At which strain along [001] under uniaxial stress the volume per atom of NbReB (Fmmm) reaches 12.476 Å³, within 0.010 Å³, is determined below by a series of PBE calculations in VASP. The available runs are restricted to the settings -1.5, 0, +1.5 and +3 %.

At 0 %, the first run yields 12.555 Å³. It is known that stretching a crystal usually gives it more volume. With the present value too high, the appropriate next setting is -1.5 %, and it gives 12.475 Å³.

This meets the target within the tolerance, and the search is concluded. Interpolation between the runs places exactly 12.476 Å³ at about -1.48 %.